The target is a volume per atom of 23.225 Å³ for Ga2CuAgSe4 (I-4), within 0.030 Å³. The setting to vary is the biaxial strain in the (001) plane. Each run uses PBEsol in GPAW. Runs are possible only at -2, -1, 0, +1 and +2 %.

Start at 0 %. The result is 23.062 Å³.

The result is too low. Recall that stretching a crystal usually gives it more volume. We therefore try +1 % and get 23.213 Å³. This is within the tolerance of the target value. We stop here after two runs.